Search over pressure for a set mean nearest-neighbour distance of CaSe (rock salt)

The question is which pressure brings the mean nearest-neighbour distance of CaSe (rock salt) to 2.9081 Å, within 0.0050 Å. Calculations with PBE in CP2K answer it. The available settings are 0, 2, 4 and 6 GPa. No others can be run.

Starting at 0 GPa yields 2.9803 Å. The value so far is too high. It is known that pressure usually brings the atoms closer together. This points to 2 GPa. The run there gave 2.9423 Å.

A straight line through the last two runs reaches the target near 3.8 GPa. The nearest available setting is 4 GPa. It gives 2.9095 Å. This meets the target of 2.9081 Å within the tolerance. The search stops after three runs.